## What thickness of a film with (110) faces gives SiSe2 (I-42d) the minimum direct gap we are after

The aim was a minimum direct gap of 2.13 eV for SiSe2 (I-42d), within 0.01 eV, by adjusting the thickness of a film with (110) faces. All runs were r2SCAN calculations in GPAW 26.7.0. I should mention that the crystal structures were relaxed beforehand with PBE, not with the method used here. Bear in mind that the only settings available for runs are 6, 8, 10 and 12.1 Å.

At 12.1 Å, the starting point, the result was 2.28 eV.

The first run used a setting at one end of the range, and its result was too high. That leaves only the settings on one side, so I tried 8 Å next, which gave 2.17 eV.

Still short of the target, though heading the right way, so I pushed on to 6 Å and got 2.13 eV.

That falls within the tolerance, so no further runs were needed.